The search covers 11 crystals of four elements and seeks a maximum zone-centre phonon frequency without LO shift of 394.03 cm⁻¹, within 10.00 cm⁻¹. The maximum zone-centre phonon frequency without LO shift of each candidate is calculated separately with PET-OMAD-S in UPET. The bulk modulus of the candidates, as obtained in earlier calculations, is summarised in the following table.

```
candidate    structure  bulk modulus (GPa)
Al2InBi2As          Cm                45.1
Ge6Te2Se3S          Pm                42.4
Zn3CdSe3S          R3m                62.2
Cu5AuSn4Bi2         Cm                82.7
AlGa2As2P         Imm2                69.9
ZrHfMo4N6         P312               307.4
GaIn3Bi2As2        R3m                43.3
Mg2Zn3SeS4         R3m                64.3
ScAl2In2N5       I-4m2               157.6
ZrTaMoSi6           P2               164.0
Zr4Al2CN         P-3m1               124.0
```

For crystals of four elements, earlier results indicate that the bulk modulus and the maximum zone-centre phonon frequency without LO shift mostly rise together: a higher bulk modulus tends to accompany a higher maximum zone-centre phonon frequency without LO shift. The choice of candidates follows this.

1. For ZrHfMo4N6, the first candidate, the calculation gives 582.80 cm⁻¹.
2. Too high a value calls for a lower bulk modulus, so ZrTaMoSi6 (164.0 GPa) follows. It gives 394.77 cm⁻¹.

This crystal matches the target 394.03 cm⁻¹, so the search stops here after two runs.